At which biaxial strain in the (11-20) plane does the Drude plasma energy of NiAs (NiAs type) come to 6.643 eV, within 0.008 eV? Calculations with r2SCAN in the unnamed code answer the question. The calculations start from structures already relaxed with PBEsol. Runs exist only at the following settings: -1, 0, +1 and +2 %.

Starting at 0 %, the calculation gives 6.694 eV. The value lies above the target. A single run cannot tell the direction, so we try +2 % next and obtain 6.568 eV. The last two runs, joined by a straight line, point to about +0.8 %. The closest available setting, +1 %, gives 6.647 eV. This value falls within the tolerance of the target, so the search ends here after three runs.